The question here is which of 11 crystals of space group F-43m that contain chlorine has an effective electron mass of 0.51 mₑ, within 0.02 mₑ. The effective electron mass is calculated one candidate at a time with PBEsol in GPAW 26.7.0. For each candidate, the minimum direct gap is already known from previous calculations. The values are:

| candidate | minimum direct gap (eV) |
|---|---|
| CsRbAgSbCl6 | 2.246 |
| CsRbYTlCl6 | 3.815 |
| CsRbTlBiCl6 | 1.643 |
| CsRbSnCl6 | 2.524 |
| CsNaGeCl6 | 1.461 |
| CsRbTlSbCl6 | 1.101 |
| CsRbNaYCl6 | 5.047 |
| CsRbPtCl6 | 1.877 |
| CsRbPbCl6 | 1.266 |
| CsRbLiInCl6 | 2.899 |
| CsRbAgBiCl6 | 2.632 |

In earlier results for crystals of space group F-43m that contain chlorine, crystals with a larger minimum direct gap were mostly found to have a larger effective electron mass. This is taken into account when selecting the next candidate.

We start with CsRbPbCl6, which gives 0.42 mₑ. To bring the value up, we go to a larger minimum direct gap. The candidate CsRbTlBiCl6, at 1.643 eV, gives 0.26 mₑ. The result for CsRbTlBiCl6 moved away from the target, against the rule of thumb. The minimum direct gap is evidently not all that counts, and the search continues. Since the value is too low, the next candidate is CsRbSnCl6, with a larger minimum direct gap of 2.524 eV. Its result is 0.51 mₑ. This is the crystal that was looked for, so the search ends here.